## The volume per atom of crystals of space group I4/mmm: a search for a given value

To find a crystal among 12 crystals of space group I4/mmm with a volume per atom of 9.88 Å³, within 0.40 Å³, the candidates were calculated one by one with MACE-MPA-0, using MACE 0.3.16. The search made use of the mean atomic mass, known for every candidate, as listed in the following table.

| candidate | mean atomic mass (u) |
|---|---|
| TiNb2N3 | 46 |
| Ru2MoSi6 | 52 |
| K2CoF4 | 30 |
| Fe2Ni | 57 |
| Ba2PbO4 | 78 |
| Ta2Se5 | 108 |
| Nb3Ni4 | 73 |
| MgZn2O3 | 34 |
| Ti2Nb2CN3 | 42 |
| Ba3Ga2O6 | 59 |
| Sr3Zr2O7 | 46 |
| MoSn2 | 111 |

In selecting candidates, I relied on the trend found earlier for crystals of space group I4/mmm: those with a higher mean atomic mass mostly showed a larger volume per atom.

Starting with Fe2Ni, the volume per atom was found to be 11.60 Å³.

As the result lay above the target, Ru2MoSi6 was taken next for its lower mean atomic mass of 52 u, and it gave 13.16 Å³.

Against the rule of thumb, the result for Ru2MoSi6 lay further from the target than before. The mean atomic mass therefore did not account for everything, and the search proceeded. To bring the value down, the search moved to a lower mean atomic mass: Ti2Nb2CN3, with 42 u, gave 10.28 Å³.

This crystal met the target within the tolerance, which concluded the search after three runs.